Memo: biaxial strain in the (001) plane needed to reach a target band gap for PbS (rock salt)

This memo reports a search for the biaxial strain in the (001) plane at which PbS (rock salt) has a band gap of 0.60 eV, to within 0.01 eV. All runs use PBE in Quantum ESPRESSO. Only the following settings can be checked: 0, +1.2, +2.4 and +3.6 %.

At 0 %, the starting point, the result is 0.49 eV. Too low at the extreme setting means every candidate left lies on one side of it. The next run uses +1.2 % and returns 0.55 eV. Drawing a straight line through the last two results puts the target near +2.2 %. At +2.4 %, the nearest setting available, the result is 0.60 eV. That is within tolerance of the target, so the search stops here.

All runs described above are listed below in the order they were made.

```json
[
  {"strain (%)": 0, "band gap (eV)": 0.49},
  {"strain (%)": 1.2, "band gap (eV)": 0.55},
  {"strain (%)": 2.4, "band gap (eV)": 0.60}
]
```